### Finding the shear strain between [001] and [110] that gives MgO (rock salt) a chosen minimum direct gap

We want to find the shear strain between [001] and [110] at which MgO (rock salt) has a minimum direct gap of 4.59 eV, give or take 0.01 eV. To do so, we run calculations with LDA in Elk 10.4.9. These calculations start from structures that had already been relaxed, using r2SCAN rather than the method applied here. The calculations can only be carried out at a fixed set of settings, namely 0, +1.5, +3 and +4.5 %.

The first run, at 0 %, gives 4.71 eV. The first run already used a setting at one end of the available range, and its result came out too high. That leaves only settings on one side to try, so the next run uses +1.5 %. It gives 4.65 eV.

Drawing a straight line through the two most recent results points to about +3.0 %. We take the closest setting, +3 %, and get 4.59 eV. With this, the target of 4.59 eV is met within the tolerance, and no further runs are needed.